Searching among crystals of four elements for a given band gap

Our goal is a crystal with a band gap of 2.4 eV, within 0.2 eV, among 12 crystals of four elements. With PBE0@PBE in GPAW, we calculate one candidate at a time until we find one. All calculations start from structures that were relaxed with PBE in a previous step.

To guide the choice, the table below lists the mean atomic mass of each candidate, which is already known.

```
candidate           mean atomic mass (u)
Cs2Au2I3Cl3 (Fmm2)                114.68
Sr2HfGeO6 (Fm-3m)                  52.24
MgHfAl2O6 (R32)                    35.28
K2Ca2AsP (P4mm)                    44.04
Al2Ga2As3N (Cm)                    54.02
Mg4Al6SO12 (I-43m)                 21.01
Mg3Cd3Se4S2 (Cm)                   65.85
K2Zn3P2Cl2 (Ima2)                  45.24
BaCaSn2O6 (P4/mmm)                 51.08
ZnPbSeS (Pmm2)                     95.90
Cs3Rb3Br2O2 (Fmmm)                 84.69
MgCd2SnSe4 (Pmm2)                  85.46
```

We can guide the search with a trend seen in earlier results for crystals of four elements: where the mean atomic mass is higher, the band gap is mostly smaller.

As a first candidate we take Mg4Al6SO12, which gives 6.0 eV.

Too high. A crystal with a higher mean atomic mass should bring us closer, so we try Cs3Rb3Br2O2 with 84.69 u, which gives 2.4 eV.

This is the crystal we wanted, found after two runs.